Out of 9 crystals that contain sodium, we want the one with a maximum zone-centre phonon frequency without LO shift of 381 cm⁻¹, within 7 cm⁻¹. Candidates are calculated in turn with PBE+D3(BJ), using the unnamed plane-wave code.

Earlier calculations provide the volume per atom for every candidate, listed in the following table.

| candidate | volume per atom (Å³) |
|---|---|
| NaInBr4 (P3m1) | 27.59 |
| NaGaTeSe (P-6m2) | 29.67 |
| NaBiO2 (P4mm) | 15.20 |
| NaInI4 (P3m1) | 34.65 |
| NaGaS2 (P-6m2) | 23.93 |
| NaGaSeS (P-6m2) | 24.72 |
| Na3Sb (P6_3/mmc) | 27.87 |
| NaInCl4 (P3m1) | 24.48 |
| NaLiNb2Br12 (Pc) | 28.72 |

Earlier results for crystals that contain sodium show that those with a larger volume per atom mostly have a lower maximum zone-centre phonon frequency without LO shift. We use this to choose the next candidate.

The first candidate is NaInI4, and its maximum zone-centre phonon frequency without LO shift comes out as 157 cm⁻¹.

The result falls short, so we pick NaGaS2, whose volume per atom is smaller at 23.93 Å³. We get 327 cm⁻¹.

That is too low, so the next pick has a smaller volume per atom: NaBiO2, at 15.20 Å³. It gives 384 cm⁻¹.

So this crystal is the one we were looking for.